Among 12 crystals of four elements, which one has a maximum zone-centre phonon frequency without LO shift of 714.5 cm⁻¹, within 20.0 cm⁻¹? I find out with vdW-DF-cx calculations in SIESTA 5.4.2, one crystal at a time. Before starting, I list the mean nearest-neighbour distance of the candidates, which earlier calculations have already provided.

| candidate | mean nearest-neighbour distance (Å) |
|---|---|
| AlAsPN (P-6m2) | 2.2172 |
| CdHgSeS (P3m1) | 2.5602 |
| ZnCdSeS (P3m1) | 2.4442 |
| GeSb2Te3Se (R3m) | 2.9567 |
| AlCdSbSe (R3m) | 2.5712 |
| Y2ScAlN4 (Cmmm) | 2.2410 |
| ZrZnCu2Se4 (I-42m) | 2.4575 |
| AlInPCl (R3m) | 2.6019 |
| LiTlSO (P4/nmm) | 2.3741 |
| AlCuNCl (R3m) | 2.0313 |
| CrWSe2S2 (P3m1) | 2.4079 |
| LiTiAlPd (F-43m) | 2.6535 |

To pick candidates, I rely on what earlier results show for crystals of four elements: those with a larger mean nearest-neighbour distance mostly have a lower maximum zone-centre phonon frequency without LO shift.

I begin the search with GeSb2Te3Se and obtain 181.0 cm⁻¹. The result is below the target. I therefore choose AlAsPN, with a smaller mean nearest-neighbour distance of 2.2172 Å, and get 461.9 cm⁻¹. I need a higher value, so I go to a crystal with a smaller mean nearest-neighbour distance. For AlCuNCl, with 2.0313 Å, I get 723.2 cm⁻¹. So this crystal is the one I wanted, and I stop here.